Among 15 crystals that contain molybdenum, one with an elastic constant C11 of 387 GPa, within 10 GPa, is wanted. Calculations with PET-OMAD-S in UPET treat one candidate at a time. Earlier calculations give the volume per atom of every candidate. These values are collected in the following table.

| candidate | structure | volume per atom (Å³) |
|---|---|---|
| Ta2CdMo | Heusler | 17.3 |
| PtRhMo6 | Pm-3 | 15.1 |
| YMo4N5 | P4/mmm | 17.7 |
| TaVMo2C4 | R3m | 10.0 |
| Ta2WMo2C5 | P3m1 | 10.6 |
| TaWMoAs3 | P3m1 | 16.2 |
| Pt5Mo | P-62m | 14.9 |
| TaW2MoN4 | P3m1 | 11.9 |
| ZrMo3N4 | P-3m1 | 10.3 |
| Hf4Mo2CN5 | P-3m1 | 10.9 |
| Pd8Mo | I4/mmm | 14.5 |
| MoSi2 | P6_222 | 13.2 |
| ZrMoCN | P4/mmm | 11.0 |
| GaMo6P | Pm-3 | 14.4 |
| ZrTa2MoC2 | P3m1 | 13.9 |

Among crystals that contain molybdenum, a larger volume per atom has in earlier results mostly gone together with a lower elastic constant C11. The search draws on this tendency. We begin with Ta2CdMo, which gives 185 GPa. Too low a result points to a crystal with a smaller volume per atom. The choice is MoSi2, with 13.2 Å³. It yields 385 GPa. This lies within the tolerance. This crystal is the one that was sought.